## Search over biaxial strain in the (0001) plane for the electronic permittivity of CdAs2O6 (P-31m)

At which biaxial strain in the (0001) plane does CdAs2O6 (P-31m) reach an electronic permittivity of 4.31, within 0.01? Runs with PBEsol in VASP answer this. Only -1.5, -0.75, 0, +0.75 and +1.5 % are open for calculation.

Run 1: 0 %, result 4.18. The value is below target. To find the direction, a second run at -1.5 % gives 4.07. Straight-line estimate: +1.77 %. Next run at +1.5 %, the nearest available, returns 4.32. The target is met within tolerance after three runs. No further runs.